### Uniaxial stress of Zn3CdSe2S2 (P3m1) versus strain along [1-100] under uniaxial stress: search for a target value

The aim is to find the strain along [1-100] under uniaxial stress at which the uniaxial stress of Zn3CdSe2S2 (P3m1) reaches -1.418 GPa, within 0.200 GPa. Calculations with Stillinger-Weber in LAMMPS 22 Jul 2025 are used. Runs can be made at -2.4, -1.2, +1.2 and +2.4 % and at no other settings.

At +1.2 %, the first run yields 1.058 GPa. Because more stretching needs more tensile stress, a value that is too high points to the next setting, -1.2 %. It gives -1.037 GPa.

The direction was right, the step too short. A run further on, at -2.4 %, gives -2.055 GPa. None of the available settings meets the target. The results for -2.4 % and -1.2 %, which are neighbours, enclose -1.418 GPa but both lie outside the tolerance. Of the two, -1.2 % is closer, with -1.037 GPa. Linear interpolation gives an estimate of about -1.6 %.

Summary of all runs in order of execution:

| strain (%) | uniaxial stress (GPa) |
|---|---|
| 1.2 | 1.058 |
| -1.2 | -1.037 |
| -2.4 | -2.055 |